Selecting a crystal from crystals that contain indium by its minimum direct gap

Among 13 crystals that contain indium, we seek one whose minimum direct gap equals 2.341 eV within 0.100 eV, evaluating the candidates one after another with HSEsol in VASP 6.6.1. All structures had previously been relaxed with r2SCAN, a different method from the one used for the properties. The table below gives the known mean atomic mass of each candidate.

| candidate | structure | mean atomic mass (u) |
|---|---|---|
| YScInN3 | Pm | 48 |
| YTaNbInO8 | P2 | 50 |
| In5As3P2 | Imm2 | 86 |
| GaIn2P3 | P3m1 | 65 |
| AlGaIn2O6 | Cm | 42 |
| AlIn2As3 | I-4m2 | 80 |
| AlGaIn2P4 | Cm | 56 |
| AlIn2P3 | P3m1 | 58 |
| AlIn2Sb2As | I-4m2 | 96 |
| In2Se2S | Cm | 84 |
| YScIn2N4 | P4mm | 52 |
| Sc2GaInSe6 | R3 | 75 |
| Y2ScInN4 | P4mm | 49 |

For crystals that contain indium, earlier results indicate that the minimum direct gap is mostly smaller where the mean atomic mass is higher, and the search made use of this.

We begin with YScIn2N4, which gives 1.665 eV. The value falls short of the target, so the next candidate has a lower mean atomic mass. This is AlGaIn2O6, with 42 u, and it gives 3.495 eV. The straight line through the last two points reaches the target at a mean atomic mass near 48 u, and YScInN3, whose mean atomic mass of 48 u is closest among those left, yields 2.327 eV. This is the crystal that was sought, and the search ends here.